Goal: find the pressure at which the lattice parameter a of NbN (NiAs type) reaches 2.9909 Å, within 0.0030 Å. We run r2SCAN calculations in VASP. The only settings we can calculate are 0, 5, 10, 15 and 20 GPa.

At 5 GPa the calculation returns 2.9761 Å. The value so far is too low. Since pressure usually shortens the lattice parameters, the next run moves to 0 GPa, which gives 2.9907 Å. The value is close enough to 2.9909 Å, so the search closes after two runs.